# Looking through single layers that contain tellurium for the right band gap

Here is the search for a band gap of 0.99 eV, within 0.03 eV, among 9 single layers that contain tellurium. Each candidate was calculated in turn with LAK in VASP. From calculations done before, the mean nearest-neighbour distance of each candidate is as follows:

```
candidate     mean nearest-neighbour distance (Å)
Pt2SnTeSe3S2                                2.508
AlTe                                        2.631
GeBiSbTe4                                   3.071
GeBiSbTe2Se2                                2.948
GeBiSbTeSe3                                 2.903
Pt2SnTe3SeS2                                2.551
GeBi2Te4                                    3.073
InTe                                        2.887
GaTe                                        2.619
```

Among single layers that contain tellurium, a larger mean nearest-neighbour distance has mostly gone with a smaller band gap in earlier results. That steered which candidate I picked next.

I started with GaTe, which gave 1.73 eV.

To bring the value down, I chose GeBiSbTe2Se2, with a larger mean nearest-neighbour distance of 2.948 Å, and it gave 1.00 eV.

Since this is within the tolerance, this crystal is the answer, found after two runs.